I wanted the pressure at which TiCu (P4/nmm) has a Fermi velocity of 3.932 ×10⁵ m/s, to within 0.007 ×10⁵ m/s. To find it, I ran PBE in FLEUR MaX-R8.1. Before these calculations, the structures had been relaxed with PBEsol. Runs are possible at 0, 1.5, 3, 4.5 and 6 GPa and at no other settings.

I started at 4.5 GPa, which gives 3.917 ×10⁵ m/s. The value is below the target. To see which direction raises it, I ran 1.5 GPa next and got 3.845 ×10⁵ m/s. Moving that way made it worse, so I went to the other side, to 6 GPa, and got 3.951 ×10⁵ m/s. No available setting hits the target. The results for 4.5 GPa and 6 GPa bracket 3.932 ×10⁵ m/s, yet both miss the tolerance. I note 4.5 GPa as the closest, at 3.917 ×10⁵ m/s, and a linear interpolation puts the target at roughly 5.2 GPa.